The task was to find the strain along [001] under uniaxial stress at which the volume per atom of AlGaBi2 (P-4m2) reached 33.57 Å³, within 0.02 Å³. This was answered with calculations using PBE in the unnamed plane-wave code. Runs could be carried out only at -2, -1, 0, +1 and +2 %.

The search began with a run at 0 % and a result of 33.47 Å³. Because stretching a crystal usually gives it more volume, a value that was too low pointed towards +2 %. The run at +2 % gave 33.70 Å³. Drawing a straight line through the last two results gave about +0.9 % for the target. The run at +1 %, the nearest possible setting, gave 33.58 Å³. This met the requirement, and no further runs were made.